Target: volume per atom of ScAlBi2O6 (P4/mmm) equal to 12.3 Å³ within 0.1 Å³, varying pressure. Method PBE, code VASP. Only 0, 2, 4 and 6 GPa can be run, and nothing in between.

First run, at 2 GPa: 12.1 Å³.

Current result: too low. Pressure lowers the volume per atom, so the correction points one way, and 0 GPa is the next run. It gives 12.3 Å³. That is within the tolerance of the target, so the search stops here after two runs.